The aim is to find the strain along the line at right angles to a shortest lattice vector under uniaxial stress at which the electron affinity of PtSe2 (single layer) reaches 4.373 eV, within 0.004 eV. This is determined by calculations with PBEsol in Quantum ESPRESSO. Calculations are available only at the following settings: -2.4, 0, +1.2 and +2.4 %.

The first run, at 0 %, gives 4.343 eV. Too low so far. The direction cannot be inferred from a single run, so the next run is at +1.2 %, with a result of 4.373 eV. The deviation from the target is within the tolerance. The search therefore ends.